## Searching over biaxial strain in the (0001) plane for a target band gap in Ge3N4 (P31c)

Our question: at what biaxial strain in the (0001) plane does the band gap of Ge3N4 (P31c) reach 2.312 eV, within 0.030 eV? We answer it with WC calculations in SIESTA 5.4.2. The crystal structures were relaxed beforehand, with LDA. The available settings are -0.5, 0, +0.5 and +1 %. No values in between can be computed here.

We begin with a run at +0.5 %. It returns 2.389 eV. The value is above the target. With a single point we cannot yet see the direction. We try 0 %. The result is 2.509 eV.

Draw a straight line through the last two runs. It reaches the target at about +0.82 %. The nearest available setting is +1 %. It gives 2.264 eV. So the available settings are not fine enough. The target of 2.312 eV falls between the results for +0.5 % and +1 %, two neighbours, and both miss. The closer result is for +1 %: 2.264 eV. A linear estimate places the target at about +0.81 %.